Which of 8 crystals that contain tellurium has a density of 5.3 g/cm³, within 0.1 g/cm³? Candidates are calculated one by one with PBE+D3(BJ) in CP2K.

Candidates with their known mean atomic mass:

| candidate | structure | mean atomic mass (u) |
|---|---|---|
| Bi2Sb2Te5S | Pm | 133 |
| LiAgTe | half-Heusler | 81 |
| LaTe | rock salt | 133 |
| Hg2TeSe | P3m1 | 152 |
| Cd4TeSeS2 | Pm | 90 |
| GaInTe3 | P6_3/mmc | 113 |
| Zn2TeSe | Pmc2_1 | 84 |
| CdHgTeS | P-4m2 | 118 |

The choice rests on earlier results for crystals that contain tellurium. There, the density is mostly higher where the mean atomic mass is higher.

A first run on GaInTe3 returns a density of 5.9 g/cm³. The last result is above the target, so the search moves to a lower mean atomic mass. Cd4TeSeS2, with 90 u, gives 5.3 g/cm³. Done in two runs: this crystal is the one that was looked for.